The task is to find, among 13 crystals that contain aluminium, one whose bulk modulus is 172.89 GPa to within 5.00 GPa. Each candidate is calculated in turn with PBE in VASP.

Before the search, we gather the formation energy of each candidate from earlier calculations into a table.

| candidate | structure | formation energy (eV/atom) |
|---|---|---|
| Al3In3Sb2As3P | P31m | -0.2688 |
| AlInAs2 | P3m1 | -0.3300 |
| ScAlN2 | R-3m | -1.4880 |
| Al3InSb4 | Pmm2 | -0.1510 |
| Al5As4P | R3m | -0.5111 |
| Li2AlBS4 | I-4 | -1.0244 |
| AlGa3H12 | R-3m | 0.1887 |
| Al2CuRh | P4/mmm | -0.6433 |
| Na2LiAlF6 | Fm-3m | -3.1440 |
| Al5GaAs3P3 | Pmm2 | -0.5196 |
| Al2InSb3 | P3m1 | -0.1379 |
| Al2CuAg | R3m | -0.0352 |
| Sc2AlInO6 | R3 | -2.8568 |

Among crystals that contain aluminium, a higher formation energy mostly goes with a lower bulk modulus, according to earlier results. This helps us choose the next candidate. Starting with Al3InSb4, we find a bulk modulus of 46.14 GPa. We are below the target, so we move to Sc2AlInO6, with a lower formation energy of -2.8568 eV/atom. Its result is 173.86 GPa. We can stop here, since Sc2AlInO6 gives 173.86 GPa, close enough to the target of 172.89 GPa.